### Al4C3 (R-3m): the pressure needed for a wanted lattice thermal conductivity at 300 K

The aim is to find the pressure at which Al4C3 (R-3m) has a lattice thermal conductivity at 300 K of 29.7 W/(m K), to within 0.4 W/(m K). I use PBEsol in VASP. Runs are available at 0, 2, 4 and 8 GPa and at no other settings.

I start at 8 GPa and obtain 34.1 W/(m K).

My first run used the setting at one end of the range, and its result came out too high. That leaves only settings on one side, so I ran 2 GPa next, which gives 27.8 W/(m K).

Fitting a straight line to the last two runs, I expect the target near 3.8 GPa. The run at 4 GPa, the nearest option, gives 29.9 W/(m K).

The value is close enough to 29.7 W/(m K), so I end the search after three runs.

All runs from this brief appear below in the order in which they were made.

```
pressure (GPa)	lattice thermal conductivity at 300 K (W/(m K))
8	34.1
2	27.8
4	29.9
```